### Adjusting the strain normal to the plane of AlP (zinc blende) by varying the biaxial strain in the (001) plane

In this example we ask at which biaxial strain in the (001) plane the strain normal to the plane of AlP (zinc blende) reaches -1.032 %, within 0.200 %. We answer the question with calculations using PET-OMat-S in UPET. The available settings are limited to -2, -1, +1 and +2 %, and the answer must be sought among these.

The first run, at -1 %, gives 0.937 %. The current value is too high. From physics we expect the following: a crystal that is stretched in a plane usually gets thinner across it. Following this, we continue with +2 % and obtain -2.010 %.

A linear estimate from the last two runs places the target near +1.0 %. The closest setting we can use is +1 %, and there the result is -0.995 %. Since this value is close enough to the target of -1.032 %, the search is complete. It took three runs.

The table below lists all the runs described above, in the order in which they were carried out.

\begin{tabular}{lr}
\hline
strain (\%) & normal strain (\%) \\
\hline
-1 & 0.937 \\
2 & -2.010 \\
1 & -0.995 \\
\hline
\end{tabular}